**The band gap of crystals of three elements: a search for a given value**

Calculations with PBE in GPAW were made, one candidate at a time, to find which of 11 crystals of three elements reached a band gap of 1.3 eV, within 0.1 eV.

Before the search, the formation energy of every candidate was available from earlier work, and these values were tabulated as follows.

```json
[
  {"candidate": "CoAuSi2 (Pmc2_1)", "formation energy (eV/atom)": -0.2223},
  {"candidate": "V6GaPb (Pm-3)", "formation energy (eV/atom)": 0.0466},
  {"candidate": "Ni2SiGe (Pmm2)", "formation energy (eV/atom)": -0.3043},
  {"candidate": "NbReSi4 (C2/m)", "formation energy (eV/atom)": -0.4267},
  {"candidate": "GeSnPb2 (R3m)", "formation energy (eV/atom)": 0.2008},
  {"candidate": "ZrSi3O8 (P3m1)", "formation energy (eV/atom)": -2.7793},
  {"candidate": "GaBP2 (P3m1)", "formation energy (eV/atom)": -0.1167},
  {"candidate": "HfPbO3 (I4/m)", "formation energy (eV/atom)": -2.4476},
  {"candidate": "MgHgF4 (Cmmm)", "formation energy (eV/atom)": -2.4304},
  {"candidate": "HfNiSn (half-Heusler)", "formation energy (eV/atom)": -0.6362},
  {"candidate": "CaZn3O4 (Pm)", "formation energy (eV/atom)": -1.7339}
]
```

In selecting candidates, I relied on the trend found earlier for crystals of three elements: those with a higher formation energy mostly showed a smaller band gap.

The calculation for Ni2SiGe, the first candidate, gave 0.0 eV. The result was too low. A candidate with a lower formation energy was therefore chosen, CaZn3O4 at -1.7339 eV/atom, and it gave 1.3 eV. The search therefore ended with this crystal, which came within the tolerance of the target.